### Control of ionisation energy in AlBPN (P3m1) by thickness of a film with (11-20) faces

We determine the thickness of a film with (11-20) faces at which the ionisation energy of AlBPN (P3m1) reaches 5.495 eV to within 0.020 eV, using rev-vdW-DF2 calculations in CP2K. Structural relaxation was carried out beforehand at the PBE level. The settings considered here are limited to 4.8, 6.3, 7.9 and 9.5 Å.

A first run is performed at 4.8 Å and gives 5.669 eV.
With the extreme setting yielding an excessive value in the first run, the remaining candidates all lie on a single side. The subsequent calculation at 6.3 Å returns 5.560 eV.
The direction of the last step was correct but its size too small. Continuing to 9.5 Å gives 5.325 eV.
The target lies between the results at 6.3 Å and 9.5 Å, so the next run is at 7.9 Å, which yields 5.484 eV.
As this matches 5.495 eV within the tolerance, the procedure is complete after four runs.